**Screening single layers for a target effective hole mass**

Aim: among 8 single layers, find one with an effective hole mass of 0.105 mₑ, within 0.010 mₑ. Candidates are calculated one by one with r2SCAN in GPAW. Structures come from an earlier relaxation with rev-vdW-DF2. The minimum direct gap of every candidate is known from earlier calculations and listed below.

```
candidate   minimum direct gap (eV)
Sn4SeS3                         1.4
ScGe2SbS5                       1.0
Pb2TeSe                         1.2
W2TeSe3                         1.6
LiSbO2                          3.3
WS2                             2.0
ScGe2SbSe5                      0.9
Ge2TeSe                         0.8
```

Since a larger minimum direct gap has mostly meant a larger effective hole mass for single layers in earlier results, the next candidate is picked by its minimum direct gap.

First up is W2TeSe3, at 0.462 mₑ.

The result is too high. Next comes Ge2TeSe, whose minimum direct gap is smaller (0.8 eV). It gives 0.105 mₑ.

This crystal fits the target, so the search stops here.